For HfSiO4 (I-4m2), we search for the biaxial strain in the (001) plane that yields an in-plane stress of -2.6 GPa within 0.5 GPa, running LDA calculations in VASP. Runs are available at -1.5, -0.75, +0.75 and +1.5 % and at no other settings.

Starting at -1.5 %, we find -5.5 GPa. The search now has a value that is too low. Because more stretching needs more tensile stress, it turns to -0.75 %, and this run produces -2.7 GPa. With this result inside the tolerance, the search concludes.